### Search over biaxial strain in the (11-20) plane for a wanted in-plane stress of Si3N4 (P31c)

The in-plane stress of Si3N4 (P31c) is to reach -2.30 GPa within 0.50 GPa. The biaxial strain in the (11-20) plane needed is found by calculations with PBEsol in the unnamed plane-wave code. The available settings are limited to -1, -0.5, +0.5 and +1 %.

Starting at +0.5 %, the result is 2.27 GPa.

The value so far is too high. Since more stretching needs more tensile stress, the next setting is -0.5 %, which gives -2.29 GPa.

That matches -2.30 GPa within tolerance, and the search stops here, after two runs.